Which of 13 crystals of space group Imm2 has a transverse speed of sound of 1.96 km/s, within 0.07 km/s? The transverse speed of sound is calculated with PET-MAD-S 1.6 in UPET 0.3.1, one candidate at a time.

The table lists the mean atomic mass of each candidate, which is already known:

| candidate | mean atomic mass (u) |
|---|---|
| Al5As4P | 46.56 |
| Si2Ge2SnC | 55.36 |
| Ga2In3As5 | 85.85 |
| In2BAsN2 | 57.23 |
| Ga3Sb2As | 87.94 |
| Ga5P4N | 48.65 |
| Al2Ga3Sb2As3 | 73.14 |
| Mg3Se2S | 43.82 |
| SrLaBi | 145.17 |
| CdHg4Se4S | 126.27 |
| GaIn4Sb5 | 113.78 |
| AlWMo2 | 100.68 |
| Ga2BP3 | 40.53 |

We rely on a trend seen in crystals of space group Imm2. There, the transverse speed of sound is mostly lower when the mean atomic mass is higher. The trend applies only to crystals of space group Imm2. First comes Ga2BP3. The calculated transverse speed of sound is 4.25 km/s. This is too high. The next candidate should have a higher mean atomic mass. SrLaBi, at 145.17 u, gives 1.85 km/s. Since the result is too low, the next choice is CdHg4Se4S, with a lower mean atomic mass of 126.27 u. The calculation gives 1.34 km/s. CdHg4Se4S does not follow the rule of thumb. Its result lies further from the target. The mean atomic mass is clearly not the only factor, and the search goes on. Since the result is too low, the next choice is AlWMo2, with a lower mean atomic mass of 100.68 u. The calculation gives 3.15 km/s. A straight line through the last two results puts the target at a mean atomic mass of about 117.50 u. Of the remaining candidates, GaIn4Sb5 comes nearest, at 113.78 u. It gives 2.00 km/s. The result matches the target within the tolerance. The search ends with this crystal after five runs.